The task is to find the pressure at which ZrPtS4 (P2/c) has an effective electron mass of 1.037 mₑ, to within 0.010 mₑ. The calculations use PBE+D3(BJ) in the unnamed code. The choice of settings is limited to 0, 1, 2 and 4 GPa.

We start at 0 GPa and obtain 1.129 mₑ. The first result, taken at an end of the range, was too high. This leaves only one direction open. Running with 1 GPa gives 1.091 mₑ. The last two runs define a line that meets the target near 2.4 GPa. Running at 2 GPa, the nearest setting, gives 1.041 mₑ. The result lies within the tolerance, and the target of 1.037 mₑ is met after three runs.